The share of S replaced by Se that gives Tl3AsS3 (R3m) a chosen volume per atom

This search looks for the share of S replaced by Se that brings the volume per atom of Tl3AsS3 (R3m) to 30.11 Å³. A deviation of up to 0.10 Å³ is accepted. All runs use r2SCAN in the unnamed plane-wave code. Only the settings 0, 33.3, 66.7 and 100 % were available for the runs.

We begin at 33.3 %. The result is 28.60 Å³.

The value is too low. A single run cannot show the trend, so we also run at 0 %. That gives 27.67 Å³.

Fitting a straight line to the last two runs points to about 87 %. We take 100 % as the nearest option. The result is 30.14 Å³.

This value meets the target of 30.11 Å³ within the tolerance. The search is complete.